Question: which of the 13 crystals of space group R-3m reaches a density of 5.0 g/cm³, within 0.4 g/cm³? It is answered by calculating one candidate at a time with PBEsol in VASP.

Already available for every candidate is its mean atomic mass:

```
candidate	mean atomic mass (u)
Ni3Pb2Se2	106.9
Ti3V2N5	31.6
DyZnPO	68.7
PdRh	104.7
NiIrSi4	60.5
Nb7Pt6	140.1
Y2Sc2InN5	45.3
MgSn	71.5
Mn4ZnO8	31.8
CdSnSe2	97.3
TaW4	183.3
ZnPbS2	84.2
BaMgS2	56.4
```

For crystals of space group R-3m, earlier results suggest that a higher mean atomic mass mostly comes with a higher density. The candidates are picked with this in mind.

Candidate one, PdRh, has a density of 12.4 g/cm³.

Since the value is too high, the search moves to a lower mean atomic mass. The choice is Mn4ZnO8 (31.8 u), which gives 5.0 g/cm³.

Since this result meets the target within the tolerance, this crystal is the answer.